## Identifying a crystal with the target shear modulus among crystals of two elements

We search 14 crystals of two elements for a shear modulus of 117.1 GPa, within 5.0 GPa, with one PBEsol calculation in Quantum ESPRESSO per candidate.

Previously calculated volumes per atom of the candidates are given in the table below.

```
candidate   structure  volume per atom (Å³)
CsCl        CsCl type                 33.54
AlRu        CsCl type                 13.17
NiSi2        fluorite                 13.06
ZnO         rock salt                  9.71
Ta2S5            Pmmn                 26.29
VNi2             Immm                 10.98
RuAs2            Pnnm                 16.62
TaHg3      Cu3Au type                 19.34
V3Sn            Pm-3n                 14.69
NaH         rock salt                 13.75
Al2Pt          I4/mmm                 14.90
GeC              R-3m                 12.26
ZrSe          WC type                 19.41
IrRu2       CdI2 type                 13.58
```

Earlier results for crystals of two elements show that those with a larger volume per atom mostly have a lower shear modulus, which guides the choice.

1. First, TaHg3 is calculated, giving 48.0 GPa.
2. Since the result is too low, we turn to a smaller volume per atom and take GeC (12.26 Å³). It gives 133.1 GPa.
3. A straight line through the last two results puts the target at a volume per atom of about 13.59 Å³. Of those left, IrRu2 (13.58 Å³) comes nearest and gives 236.5 GPa.
4. IrRu2 moved away from the target despite the rule of thumb, showing that the volume per atom does not decide alone. The search continues. Being too high, the result calls for a larger volume per atom. RuAs2, with 16.62 Å³, gives 114.5 GPa.

This crystal matches the target of 117.1 GPa within tolerance and is the one sought, found after four runs.